**Adjusting biaxial strain in its plane to reach a set electron affinity for SbI3 (single layer)**

PBEsol calculations in GPAW 26.7.0 are used to find at which biaxial strain in its plane the electron affinity of SbI3 (single layer) equals 3.959 eV, within 0.008 eV. The accessible settings are limited to -1.6, -0.8, 0, +0.8 and +1.6 %, and no intermediate values can be run.

Starting at 0 %, the result is 3.918 eV. To find the direction, a second run is made at +0.8 %, because the first value is too low. The result is 3.959 eV. The target of 3.959 eV is met at +0.8 %, with 3.959 eV, after two runs.